Which of 11 crystals that contain silicon has a minimum direct gap of 3.998 eV, within 0.200 eV? We calculate the minimum direct gap one candidate at a time with r2SCAN in VASP 6.6.1. Structural relaxation was done separately, with PBE. Each candidate's mean atomic mass is already available, as shown below.

| candidate | structure | mean atomic mass (u) |
|---|---|---|
| Mg2TiSiO6 | R3 | 22.1 |
| ZrSiGe2O8 | P-1 | 32.7 |
| SiGeO4 | P-3m1 | 27.5 |
| SiO2 | Pna2_1 | 20.0 |
| LiAgSiO3 | Pmm2 | 31.8 |
| HfSiO4 | I4_1/amd | 45.1 |
| Hf2SiSnO8 | Cmm2 | 52.6 |
| Si3Ge3N8 | P-6 | 29.6 |
| HfSi3O8 | C2/m | 32.6 |
| Si5Sn3 | C2/c | 62.1 |
| Si7Sn | P-4m2 | 39.4 |

We are guided by a trend from earlier results for crystals that contain silicon: a higher mean atomic mass mostly comes with a smaller minimum direct gap.

The first candidate is Si7Sn, with a minimum direct gap of 0.534 eV.

The result is below the target. Next is Mg2TiSiO6, with a lower mean atomic mass of 22.1 u, giving 3.882 eV.

That matches the target of 3.998 eV, so this is the crystal sought.